To find which of 10 crystals that contain arsenic has a maximum atomic spin moment within 0.2 μB of 1.9 μB, I calculated the candidates in turn with PBE+U, using VASP 6.6.1.

For each candidate, the volume per atom is known from calculations done before:

```
candidate    structure  volume per atom (Å³)
Rb2FeAs2O7          Cc                 20.70
Cr2CoAs2O10     P2_1/c                 12.43
CaMn2As2O10       Fddd                 12.37
EuAs2P8         Cmc2_1                 23.33
EuIrAs           P2_13                 23.41
NaFeAs2O7           C2                 12.85
CoSnAs6O18          P1                 16.84
Gd9Nb4As      P6_3/mmc                 27.83
Sr2NiAsO6        Fm-3m                 12.03
Mn2BiAsO6       Cmc2_1                 14.23
```

Among crystals that contain arsenic, a larger volume per atom has mostly gone with a larger maximum atomic spin moment in earlier results. I let that steer which candidate to try.

1. The first crystal I calculated was EuIrAs, which gave 6.7 μB.
2. Too high. Next I took CaMn2As2O10, whose volume per atom is smaller (12.37 Å³), and got 3.6 μB.
3. The result exceeded the target, and a candidate with a smaller volume per atom was chosen, Sr2NiAsO6 at 12.03 Å³. This gave 1.8 μB.

Sr2NiAsO6 meets the target with 1.8 μB. It took three runs.